At which pressure does the band gap of MgAlGaSe4 (I-4) come to 3.448 eV, within 0.008 eV? We determine this with HSE06 in VASP 6.6.1. The crystal structures come from an earlier relaxation with r2SCAN. The available settings are 0, 1, 2 and 4 GPa, and no others.

The search begins at 4 GPa, where the result is 3.502 eV.

A first result above the target at the outermost setting leaves only one direction open. The search therefore turns to 2 GPa and finds 3.452 eV. This is close enough to the target of 3.448 eV, which ends the search after two runs.